**MgZnH4O4 (P2/m): which biaxial strain in the (100) plane gave the band gap we were after**

The question was at which biaxial strain in the (100) plane the band gap of MgZnH4O4 (P2/m) would reach 3.18 eV, within 0.01 eV, and we answered it with revPBE+D3(BJ) calculations in Quantum ESPRESSO. All the crystal structures had been relaxed beforehand with PBE+D3(BJ), and those were the structures the calculations used. Only the settings -2.4, -1.2, 0, +1.2 and +2.4 % are admissible for the calculations.

We started at +1.2 % and got 3.26 eV. The value was above the target, but a single point did not show the direction, so we tried −1.2 % next and got 3.39 eV. Joining the last two results with a straight line pointed to about +2.7 % for the target. The run at +2.4 %, the nearest available setting, gave 3.18 eV. That was within the tolerance, so we stopped there.